### Uniaxial stress of Mn6PdIr (P-6m2) as a function of strain along [0001] under uniaxial stress

Calculations with PBE in VASP were used to find the strain along [0001] under uniaxial stress that brings the uniaxial stress of Mn6PdIr (P-6m2) to 7.6 GPa within 0.7 GPa. Within this data set, the setting takes the values -1.6, -0.8, +0.8 and +1.6 % only.

Starting at -0.8 %, the calculation gives -3.7 GPa. It is known that more stretching needs more tensile stress. As the value so far is too low, the next run used +1.6 % and yielded 7.1 GPa. This is within the tolerance, and the search ends after two runs.